## Search across crystals of space group C222_1 for a given bulk modulus

Among 11 crystals of space group C222_1, we look for one whose bulk modulus lies within 5.0 GPa of 40.2 GPa. The calculations use MACE 0.3.16 at the MACE-MPA-0 level, one candidate at a time. The candidates and their volume per atom, as found in earlier calculations, are as follows.

| candidate | volume per atom (Å³) |
|---|---|
| AlGaBAs3 | 20.107 |
| LuSc2TaO7 | 11.997 |
| Li2AlGaO4 | 11.324 |
| SiCO4 | 10.624 |
| GaIn2P3 | 24.692 |
| Ga2InSb3 | 31.784 |
| NaLiAl2O4 | 12.049 |
| AlPO4 | 16.049 |
| SnSiO4 | 17.928 |
| NaLiAl2Se4 | 25.990 |
| AlGaBN3 | 9.112 |

In earlier results for crystals of space group C222_1, crystals whose volume per atom is larger mostly have a bulk modulus that is lower. This trend steers the search.

We begin with Li2AlGaO4, which gives 88.6 GPa. The result lies above the target. We therefore move to a larger volume per atom and try AlPO4 (16.049 Å³), which gives 15.5 GPa. The last two results, joined by a straight line, indicate a volume per atom of around 14.452 Å³. The closest candidate still available is NaLiAl2O4 (12.049 Å³). Its result is 81.9 GPa. After three runs, the workflow stops without finding a suitable crystal. The rule that guided the search, taken together with the values obtained, places the required volume per atom between 12.049 Å³ and 16.049 Å³. No untried candidate lies within that interval. The nearest value came from AlPO4, with 15.5 GPa.